Target: an in-plane stress of 8.774 GPa for AlGa5N6 (P3m1), within 1.000 GPa. The biaxial strain in the (0001) plane is varied. Runs use PBEsol in Quantum ESPRESSO 7.5. Runs are available only at -2.4, -1.2, +1.2 and +2.4 %.

First run: +1.2 %, giving 4.943 GPa. So far the value is too low. The search moves to +2.4 % because more stretching needs more tensile stress. Result: 9.431 GPa. This is within the tolerance. The search ends.